Our task is to find, among 10 crystals of space group C2, a crystal whose formation energy equals -0.51 eV/atom within 0.10 eV/atom. Calculations with SevenNet-l3i5 in SevenNet are carried out for one candidate at a time.

We have at our disposal the mean atomic mass of each candidate, listed in the table below.

| candidate | mean atomic mass (u) |
|---|---|
| Zr2HfTiS2O6 | 47 |
| Si2GeSn3N8 | 43 |
| In3Cu5O4 | 61 |
| Al2Ga2InSb5 | 92 |
| Ti2Si3Ge | 42 |
| ScGaSi2O7 | 26 |
| Na4IrRuO6 | 40 |
| Au2AsPO8 | 52 |
| Sc4SeS2O3 | 37 |
| Sn4Se7S | 88 |

For crystals of space group C2, earlier results indicate that the formation energy is mostly higher where the mean atomic mass is higher. The choice of candidate is guided accordingly. The search starts at Na4IrRuO6, whose calculated formation energy is -1.26 eV/atom. This is too low, so a crystal with a higher mean atomic mass is taken next: Au2AsPO8, with a mean atomic mass of 52 u. It gives -1.00 eV/atom. The value lies below the target, which points to a crystal with a higher mean atomic mass. For In3Cu5O4, with 61 u, the result is -0.45 eV/atom. This meets the requirement, and the search is complete after three runs.